**Finding the biaxial strain in the (0001) plane at which BaZnO2 (P3_121) reaches a target mean nearest-neighbour distance**

To find the biaxial strain in the (0001) plane that brings the mean nearest-neighbour distance of BaZnO2 (P3_121) to 2.152 Å (tolerance 0.001 Å), we ran a series of CHGNet 0.3.0 calculations in the chgnet package. Only the settings -0.75, 0, +0.75 and +1.5 % are accessible in the present set of runs.

At +1.5 %, the initial calculation yields 2.159 Å. At this stage the result was too high. It is known that stretching a crystal usually moves its atoms apart, so +0.75 % was chosen next, giving 2.152 Å. This lies within the tolerance, and the search for 2.152 Å ended after two runs.